Target: a lattice parameter a of 3.982 Å for ZrNbPb2O6 (P4/mmm), within 0.006 Å. Variable: pressure. Method: PET-MAD-S 1.6 in UPET 0.3.1. Runs are available only at 0, 5, 10 and 20 GPa.

The first run, at 10 GPa, gives 4.034 Å. The last result was too high. Given that pressure usually shortens the lattice parameters, 20 GPa is chosen next. It yields 3.979 Å. This is within tolerance. The search ends. By interpolation, the value 3.982 Å is reached at about 19.45 GPa.